Target: an elastic constant C11 of 252.2 GPa, within 8.0 GPa. Candidates: 13 crystals of space group P6_3/mmc. Method: MACE-MPA-0 in MACE, one candidate per run. The table lists the mean nearest-neighbour distance for each candidate, taken from earlier calculations.

| candidate | mean nearest-neighbour distance (Å) |
|---|---|
| BaZrS3 | 2.7545 |
| GaCuS2 | 2.2098 |
| Nb2Hg | 2.7886 |
| GaInSe3 | 2.6181 |
| RbGaTe2 | 3.0772 |
| CoCuPt | 2.4842 |
| GaInS3 | 2.4705 |
| RbBiTe2 | 3.3180 |
| Na2AgSn | 3.0525 |
| GaInO3 | 2.0163 |
| HfTa3C2 | 2.3436 |
| Nb2SiAs | 2.5457 |
| Ti2AlB | 2.3583 |

Earlier results for crystals of space group P6_3/mmc show that a larger mean nearest-neighbour distance mostly goes with a lower elastic constant C11. This guides the choice.

The first run, on Ti2AlB, yields 158.1 GPa. The value falls short of the target, which points to a smaller mean nearest-neighbour distance. GaCuS2, with 2.2098 Å, gives 90.3 GPa. Contrary to the rule, the result for GaCuS2 is further from the target. Other factors besides the mean nearest-neighbour distance play a part, and the search proceeds. Since the result lies below the target, GaInO3 comes next, with a smaller mean nearest-neighbour distance of 2.0163 Å. Its value is 246.1 GPa. This crystal fits the target, and no further candidates are needed.